## Pressure needed for a chosen mean nearest-neighbour distance in ZrHf2Cr3N6 (Amm2)

This entry tracks a search for the pressure that brings the mean nearest-neighbour distance of ZrHf2Cr3N6 (Amm2) to 2.071 Å, within 0.001 Å, using PBEsol calculations in VASP. Calculations are available only at the following settings: 0, 4, 8 and 12 GPa.

The search begins at 8 GPa, which gives 2.063 Å. The value so far is too low. Since pressure usually brings the atoms closer together, the next setting to try is 4 GPa, which gives 2.071 Å. This is within the tolerance of the target, so the search stops here after two runs.